At which biaxial strain in the (010) plane does Li4BrCl3 (C2/m) attain a mean nearest-neighbour distance of 2.507 Å, within 0.003 Å? The question was addressed by a series of PBEsol calculations in VASP 6.6.1. Only the settings -2.4, -1.2, 0, +1.2 and +2.4 % can be used for the runs.

The search was started at 0 %, where a value of 2.527 Å was obtained. Because stretching a crystal usually moves its atoms apart, a result that is too high indicates on which side the next setting lies. -1.2 % was therefore run, giving 2.506 Å. This lies within the tolerance, and the search was completed.